# SrZrAl2O6 (Imm2): volume per atom as a function of biaxial strain in the (001) plane

Calculations with MACE-MPA-0, performed in MACE 0.3.16, were used to establish at which biaxial strain in the (001) plane the volume per atom of SrZrAl2O6 (Imm2) came to 10.79 Å³ within a tolerance of 0.02 Å³. No settings other than -0.8, 0, +0.8 and +1.6 % could be used for the runs.

Starting at 0 %, the calculation gave a value of 10.65 Å³. The current value was too low, and because stretching a crystal usually gives it more volume, the search turned to the side this implied. At +1.6 % the result was 10.90 Å³. The last two results, joined by a straight line, pointed to roughly +0.90 %. Since +0.8 % was the nearest available setting, the run was made there, giving 10.78 Å³. As this was within the tolerance, the search stopped at that point.